Target: a minimum direct gap of 5.579 eV for B2O3 (R-3c), within 0.010 eV. The setting varied is biaxial strain in the (0001) plane, and the minimum direct gap is calculated with r2SCAN+rVV10 using VASP 6.6.1. Runs are available only at 0, +1, +2 and +3 %.

A first calculation at +1 % returns 5.673 eV. That is too high, and one run does not show which way to go. A second run at +3 % gives 5.472 eV. Drawing a straight line through the last two results puts the target near +1.9 %. At +2 %, the nearest setting available, the result is 5.572 eV. That is within tolerance of the target, so the search stops here.